## The biaxial strain in the (001) plane at which Si6Ge3Sn2C (Cm) attains a prescribed density

The question is at which biaxial strain in the (001) plane the density of Si6Ge3Sn2C (Cm) reaches 4.19 g/cm³, within 0.01 g/cm³. It is answered by calculations with PET-MAD-S 1.6 in UPET. At settings other than -2.25, -1.5, -0.75 and 0 %, no runs could be done.

Starting at -0.75 %, one obtains 4.23 g/cm³. The current result is too high, and stretching a crystal usually lowers its density. This fixes the side on which the next setting is chosen. At 0 % the calculation gives 4.19 g/cm³. The deviation from the target is now within the tolerance, and the search is concluded.